At which pressure would the lattice parameter a of GaInP2 (P3m1) come to 3.967 Å, within 0.001 Å? This was determined by PBEsol calculations in VASP 6.6.1. The set of settings at which runs could be made was restricted to 0, 0.5, 1 and 1.5 GPa.

A first calculation was made at 0 GPa. The result was 3.986 Å. The current value was too high, and pressure usually shortens the lattice parameters. Accordingly, 0.5 GPa was chosen as the next setting. Its run gave 3.976 Å. A linear estimate from the last two runs put the target at about 0.95 GPa, so the next run was made at the nearest available setting, 1 GPa. It gave 3.967 Å. With the result within the tolerance around the target of 3.967 Å, the search was complete after three runs.